# Biaxial strain in the (001) plane required for a target net spin moment per atom in Fe3Co7 (Amm2)

A target net spin moment per atom of 1.74 μB, with a tolerance of 0.01 μB, is set for Fe3Co7 (Amm2). The required biaxial strain in the (001) plane is located by calculations with PBEsol in VASP 6.6.1. The available settings are limited to -1, 0, +1 and +2 %.

At +1 %, a value of 1.79 μB is obtained in the first run. The value lies above the target. To establish the direction, a further run is made at 0 %, which gives 1.77 μB.

A straight line through the last two runs reaches the target at about -1.5 %. The nearest available setting, -1 %, gives 1.73 μB. This is within the tolerance, and the search ends after three runs.